Question for this entry: at which biaxial strain in the (111) plane does the mean nearest-neighbour distance of BaSnO3 (cubic perovskite) come to 2.219 Å (within 0.002 Å)? I answer it with PBEsol runs in CP2K. Runs are possible at -3, -2, -1 and 0 % and at no other setting.

Starting at -1 %, I get 2.245 Å. So far the result is too high. I know that stretching a crystal usually moves its atoms apart, so the next setting to try was -2 %. It gave 2.232 Å. Drawing a straight line through the last two points puts the target near -3.0 %. At -3 %, the nearest available, the result is 2.219 Å. Close enough to 2.219 Å. Search done.